## Search for the pressure that gives InSe (R3m) a target band gap

At which pressure does InSe (R3m) have a band gap of 1.10 eV? A deviation of up to 0.01 eV is accepted. The search uses r2SCAN+D3(BJ) calculations run in VASP. Calculations can be performed at 0, 2, 4 and 6 GPa and at no other setting.

The first setting is 0 GPa. It yields 0.82 eV. Step one took the extreme setting. The value came out too low. This leaves settings on a single side. 2 GPa is chosen next. The result is 0.86 eV. The last step went the right way but not far enough. The next run is at 6 GPa, further on. It gives 1.10 eV. The condition is fulfilled. No further runs are needed.